Calculations with r2SCAN+rVV10 in the unnamed code were made, one candidate at a time, to find which of 10 crystals that contain nickel had a minimum optical phonon frequency of 209.06 cm⁻¹ within 5.00 cm⁻¹. Known values of the mean atomic mass for the candidates were as follows:

| candidate | mean atomic mass (u) |
|---|---|
| Rb2NiTe2 (Immm) | 96.97 |
| Ni2SeS (P-6m2) | 57.10 |
| AlNiCu2 (Heusler) | 53.19 |
| NiO2 (P-3m1) | 30.23 |
| NiCu2Bi (Heusler) | 98.69 |
| YNiBi (half-Heusler) | 118.86 |
| Al3NiPt (P3m1) | 66.94 |
| Fe2Ni (antifluorite) | 56.79 |
| NiCu2Pb (Heusler) | 98.25 |
| NiB (Cmcm) | 34.75 |

For crystals that contain nickel, a higher mean atomic mass had mostly gone with a lower minimum optical phonon frequency in earlier results, and this was used to decide which candidate to try. First, AlNiCu2 was calculated: 182.40 cm⁻¹. Too low, so the search moved to a lower mean atomic mass, choosing NiB at 34.75 u. It gave 207.64 cm⁻¹. Its result matched 209.06 cm⁻¹ within the tolerance, which made it the crystal looked for.